Among 13 films that contain magnesium, a crystal with a surface energy of 1.073 J/m² (tolerance 0.060 J/m²) is sought. Candidates are calculated one after the other with PBEsol using the unnamed plane-wave code.

For each candidate, the mean nearest-neighbour distance from earlier calculations is given in the table below.

```
candidate        crystal structure    film  mean nearest-neighbour distance (Å)
MgZn2Te3(100)                 Imm2   6.5 Å                                2.615
MgO(10-10)                P6_3/mmc   9.1 Å                                1.988
Mg3Zn2O5(110)               I4/mmm   4.2 Å                                2.098
Mg2As2O7(110)                 C2/m   5.1 Å                                1.748
Mg3ZnO4(11-20)                R-3m   7.5 Å                                2.033
MgGeO3(10-11)                  R-3   8.2 Å                                1.857
MgCu4P2(001)              P4_2/mnm   9.3 Å                                2.309
MgB2(10-11)                 P6/mmm   6.3 Å                                1.906
Mg2AlAgS4(100)               I-42m  14.2 Å                                2.307
MgTiO3(0001)                   R-3  13.9 Å                                1.890
Mg3Sn(0001)               P6_3/mmc  10.3 Å                                3.100
Mg2TaN3(010)                  C2/m  13.9 Å                                2.075
SrMg2As2(10-11)              P-3m1  10.1 Å                                2.730
```

In earlier results for films that contain magnesium, the mean nearest-neighbour distance and the surface energy mostly change in opposite directions: a larger mean nearest-neighbour distance is accompanied by a lower surface energy. The choice of candidates follows this trend. The search is begun with MgO(10-10), for which 1.151 J/m² is obtained. As the value lies above the target, Mg3ZnO4(11-20) is selected, having a larger mean nearest-neighbour distance of 2.033 Å. It gives 2.128 J/m². The result for Mg3ZnO4(11-20) moved away from the target, contrary to the rule of thumb, so the mean nearest-neighbour distance is evidently not the only factor. The search is continued. Since the result is too high, a larger mean nearest-neighbour distance is required. The candidate MgZn2Te3(100) (2.615 Å) gives 0.353 J/m². By a straight line through the last two points, the target lies near a mean nearest-neighbour distance of 2.379 Å. MgCu4P2(001), with 2.309 Å, comes closest and gives 1.107 J/m². The crystal looked for is thus identified, its result matching the target of 1.073 J/m².